For HfWO5 (I4mm), the pressure is varied until the volume per atom comes to 18.607 Å³ within 0.100 Å³, with each run calculated by r2SCAN in VASP. For now, the runs are limited to the settings 0, 4, 8 and 12 GPa.

The search begins at 0 GPa, which gives 19.170 Å³.
The value so far is too high. Because pressure lowers the volume per atom, the next run uses 4 GPa, which gives 18.621 Å³.
With this result inside the tolerance, no further runs are needed.